This search looked for the pressure that brought the change in volume per atom of Ga3InSe3S (P3m1) to -5.300 %, within 0.300 %, using PBE+D3(BJ) calculations in VASP. Only 1, 2, 3 and 4 GPa were available as settings for the runs.

The search began at 1 GPa, which gave -3.076 %.

Starting from an extreme setting gave a value that was too high. With every remaining setting on one side, 2 GPa was tried next, and the result was -5.442 %. The result matched the target of -5.300 % within the tolerance, and no further runs were made.